### Finding a wanted volume per atom among crystals of space group P4/mmm

The search covers 10 crystals of space group P4/mmm for a volume per atom of 29.6 Å³, within 0.6 Å³. Each candidate is run separately with PBE in VASP 6.6.1.

The mean atomic mass of each candidate is already known:

```
candidate  mean atomic mass (u)
CdSi3                     49.17
Zn2BeTe3                  87.10
VCd                       81.68
TiPd                      77.14
Si5Se                     36.57
KAuS2                     75.05
NbAl2                     48.96
SiTe4H                    89.92
Eu2MgSb2                 114.35
RbVO2                     42.10
```

The choice is guided by earlier results for crystals of space group P4/mmm: a higher mean atomic mass has mostly come with a larger volume per atom.

First up is KAuS2, at 27.4 Å³. Since the result falls short of the target, the next candidate is chosen with a higher mean atomic mass. This is VCd, with a mean atomic mass of 81.68 u, and its calculation yields 16.9 Å³. Moving away from the target, VCd shows that mean atomic mass is not the only factor. The search goes on. Since the result falls short of the target, the next candidate is chosen with a higher mean atomic mass. This is SiTe4H, with a mean atomic mass of 89.92 u, and its calculation yields 29.6 Å³. With this result the search has found its crystal, after three runs.